The task was to find the share of Se replaced by Te that brought the mean nearest-neighbour distance of HfPt3Se5S3 (single layer) to 2.5047 Å, within 0.0040 Å. Each run was a PBEsol calculation done in VASP. We restricted ourselves to 0, 40, 60, 80 and 100 %, because no calculations could be carried out at any other setting.

We started at 40 % and got 2.4781 Å.

That was too low. To learn which way the value changed, we ran a second calculation at 0 %, which gave 2.4484 Å.

We drew a straight line through the last two results. It crossed the target at about 76 %, so we ran the nearest available setting, 80 %, and got 2.5037 Å.

The value lay within the tolerance, and the search was complete after three runs.